## Setting pressure to reach a given density in Ti2CS (P6_3/mmc)

At which pressure does Ti2CS (P6_3/mmc) have a density of 4.712 g/cm³, within 0.010 g/cm³? To be answered by PBE calculations in Quantum ESPRESSO. Runs are available only at 0, 2, 4 and 8 GPa.

Start at 0 GPa. Result: 4.642 g/cm³. The result is too low, and pressure raises the density. That points to 2 GPa, which was run next and gives 4.693 g/cm³. Still short of the target. Further on at 8 GPa gives 4.837 g/cm³. Since the target falls between 2 GPa and 8 GPa, the next run is at 4 GPa. It gives 4.743 g/cm³. Between 2 GPa and 4 GPa, which are neighbours among the available settings, the result passes 4.712 g/cm³, but neither run is within tolerance. Best available: 2 GPa, 4.693 g/cm³. Estimated crossing by linear interpolation: about 2.8 GPa.